The biaxial strain in the (0001) plane is varied until the minimum optical phonon frequency of Co3IrSi4 (R3), calculated with PBE in VASP 6.6.1, lies within 0.50 cm⁻¹ of 141.96 cm⁻¹. The choice is limited to -3, -2, -1 and 0 %, since runs are possible only there.

Starting at 0 %, the value is 134.90 cm⁻¹. Too low at the end of the range: the first run leaves only one side to search. Running -2 % next gives 142.26 cm⁻¹. The result is within the tolerance, and no further run is needed. By interpolation, the value 141.96 cm⁻¹ itself lies at about -1.92 %.